# Finding the wanted band gap among crystals of four elements

Among 11 crystals of four elements, I look for one with a band gap of 1.60 eV, within 0.08 eV, calculating one candidate at a time with PBEsol in VASP.

We already have the mean nearest-neighbour distance for every candidate from earlier calculations. They are:

| candidate | structure | mean nearest-neighbour distance (Å) |
|---|---|---|
| ScFeBi2O6 | R3 | 2.06 |
| ZrHfSiO6 | P2 | 1.77 |
| MnBiSe2I | C2/m | 2.70 |
| KNa5Au2O2 | I4/mmm | 2.50 |
| Ta2WCN2 | Pm | 2.07 |
| SrZnSn2O6 | R3 | 2.09 |
| K3Cr2AgO8 | P-3m1 | 1.92 |
| Ga2InBiO6 | P-3m1 | 2.01 |
| Fe5Co6NiPt2 | P4mm | 2.42 |
| ScAlCu2O4 | P-6m2 | 1.88 |
| Na2Li2TeO | R-3m | 2.47 |

The choice follows a trend from earlier results for crystals of four elements: a larger mean nearest-neighbour distance mostly comes with a smaller band gap.

First comes KNa5Au2O2. Its band gap is 0.89 eV. Too low, so I move to a smaller mean nearest-neighbour distance. Na2Li2TeO has 2.47 Å and comes out at 0.61 eV. The value for Na2Li2TeO moves away from the target, which shows that the mean nearest-neighbour distance is not the whole story. Since the result lies below the target, I pick SrZnSn2O6, whose mean nearest-neighbour distance is smaller at 2.09 Å. It gives 1.64 eV. It falls within the tolerance, so this crystal is the one, found after three runs.